We want to find the biaxial strain in the (0001) plane at which the band gap of ZnGeN2 (R-3m) reaches 0.70 eV, within 0.01 eV. To answer this, we run PBE calculations in CP2K 2026.2. We are restricted here to a fixed set of settings, namely -3.6, -2.4, -1.2 and 0 %.

We begin at 0 %, which gives 0.58 eV. Since the first run sat at an extreme setting and gave too low a value, only one direction is left to search. The next run used -2.4 %. It gave 0.81 eV. A straight line through the last two runs reaches the target at about -1.3 %. The nearest setting available is -1.2 %, which gives 0.69 eV. This value is close enough to the target, so the search is finished.